# Picking a candidate from crystals that contain gallium by minimum direct gap

Which of these 13 crystals that contain gallium has a minimum direct gap of 5.95 eV, to within 0.20 eV? We find out by calculating candidates one after another with r2SCAN in VASP 6.6.1. All structures used here come from an earlier relaxation with PBEsol. The table gives the mean atomic mass of each candidate, which is known in advance.

```
candidate    structure  mean atomic mass (u)
Al2GaBP4            Cm                  32.3
Mg2Ga3InO8        R-3m                  35.8
Al7GaN8         P4/mmm                  23.2
AlGaAg2O4           Pc                  47.1
AlGaSbP            R3m                  62.4
Al3GaInP5         Imm2                  42.0
Ga2In2SbAs3         Pm                  89.5
GaBiO3             R3c                  65.3
Li2AlGaO4         C2/m                  21.8
Y3GaO6              R3                  43.2
AlGa3As2P2         R3m                  56.0
Ga3InO6             R3                  42.0
GaAlP2             R3m                  39.7
```

The choice is guided by earlier results for crystals that contain gallium, where a higher mean atomic mass usually came with a smaller minimum direct gap.

For the first candidate, Al7GaN8, the minimum direct gap is 3.96 eV. We fell short, so the next pick has a lower mean atomic mass. That is Li2AlGaO4, with 21.8 u, giving 5.85 eV. So this is the one, and the search ends here.